Which pressure gives GeC (R-3m) a volume per atom of 14.171 Å³, within 0.100 Å³? Calculations with PBE+D3(BJ) in GPAW will tell us. Our options for the calculation are 0, 1.5, 3, 4.5 and 6 GPa. Any answer has to be one of these.

The first run, at 0 GPa, gives 15.472 Å³.

Here is the reasoning. The value is too high, and pressure lowers the volume per atom. Following that, we pick 3 GPa and get 14.171 Å³. So 3 GPa is our answer, with 14.171 Å³, found in two runs.